# Finding the biaxial strain in the (0001) plane that gives Ca2AsCl (P3m1) a target band gap

The task is to find the biaxial strain in the (0001) plane at which Ca2AsCl (P3m1) has a band gap of 1.78 eV, within 0.01 eV. Calculations with PBEsol in VASP provide the answer. For this task, you pick your runs from -1.5, 0, +1.5 and +3 % and from nothing else.

You start at 0 % and obtain 1.68 eV. This lies too low. To learn which way the value moves, a second run at +3 % follows, giving 1.80 eV. The target lies between the results at 0 % and +3 %, so the next run uses +1.5 %, between the two. It gives 1.75 eV. No setting reaches the target of 1.78 eV. The neighbouring settings +1.5 % and +3 % give results on either side of it, but neither lies within the tolerance. The closer one is +3 %, with 1.80 eV. A straight line between the two results crosses the target at about +2.4 %.